### Step by step: matching a target effective hole mass among crystals that contain oxygen

We have 8 crystals that contain oxygen, and we want to find one with an effective hole mass of 1.63 mₑ, within 0.05 mₑ. The effective hole mass is calculated with rMS-RPBEl in VASP 6.6.1, one candidate at a time. The following table gives one value per candidate: its band gap, as found in earlier calculations.

```
candidate    structure  band gap (eV)
Ba2BiSbO6          R-3          1.816
SiO2          P4_12_12          6.233
Zr2HfTiS6O2         C2          1.022
Zr2HfTiS4O4         C2          0.799
TaAlPb2O6       P4/mmm          1.683
Sr2SiO4         I4/mmm          4.550
Ca2SiO4         I4/mmm          4.846
HfGeO4            Cmmm          1.855
```

Among crystals that contain oxygen, a larger band gap mostly goes together with a larger effective hole mass, as earlier results show. This gives us a useful hint for choosing the next candidate.

1. To begin, we calculate Sr2SiO4 and obtain an effective hole mass of 1.22 mₑ.
2. Too low. So the next pick has a larger band gap. SiO2, with 6.233 eV, gives 1.66 mₑ.

Because this result is within the tolerance, this crystal is the one we were looking for.